Selecting from crystals of space group P3m1 that contain fluorine by band gap

Which of 9 crystals of space group P3m1 that contain fluorine has a band gap of 1.8 eV, to within 0.2 eV? To answer this, the band gap is calculated for one candidate at a time, with PBE in VASP 6.6.1.

Previous calculations provide the volume per atom of each candidate, and the table below gathers them together.

```
candidate  volume per atom (Å³)
KTiTlF6                  16.571
Na4PNF2                  16.964
RbNaGeF6                 17.023
CsRbHfF6                 19.680
LiAgF2                   13.425
RbKGeF6                  16.254
RbAgGeF6                 17.088
NaMn7O7F                 14.146
CsRbGeF6                 18.708
```

Among crystals of space group P3m1 that contain fluorine, a larger volume per atom has mostly gone together with a larger band gap in earlier results, and this is used to choose among the candidates.

Starting with RbKGeF6, we obtain a band gap of 5.8 eV.

As the result lies above the target, the next choice is LiAgF2, with a smaller volume per atom of 13.425 Å³. It gives 1.7 eV.

Since this agrees with 1.8 eV, the crystal sought has been found, after two runs.